Finding a crystal with a chosen volume per atom among crystals that contain titanium

Which of 11 crystals that contain titanium has a volume per atom of 24.0 Å³, within 0.3 Å³? The volume per atom is calculated with rev-vdW-DF2 in VASP 6.6.1, one candidate at a time. The mean atomic mass is already known for each candidate and is listed below.

```
candidate           mean atomic mass (u)
TiMoTeSe3 (P2_1/m)                 84.72
Ti2SnS6 (P-31m)                    45.20
TiSnSe4 (P2/m)                     80.41
TiPtSe4 (P2/m)                     93.14
TiGaNi2 (Heusler)                  58.74
TiSn2Se3S3 (Cm)                    68.71
Ti4Se5S3 (P3m1)                    56.88
TiMoTe4 (P-3m1)                   109.04
HfTiTe4 (P-3m1)                   122.79
TiS2 (P6_3mc)                      37.33
TiNbTe2Se2 (P3m1)                  92.32
```

Earlier results for crystals that contain titanium show that those with a higher mean atomic mass mostly have a larger volume per atom. This guides the choice of candidates. For the first candidate, Ti4Se5S3, the volume per atom is found to be 20.5 Å³. As the value is below the target, TiSnSe4 is tried next, having a higher mean atomic mass (80.41 u). It yields 24.2 Å³. With the target at 24.0 Å³, this result is close enough, and the search concludes with this crystal.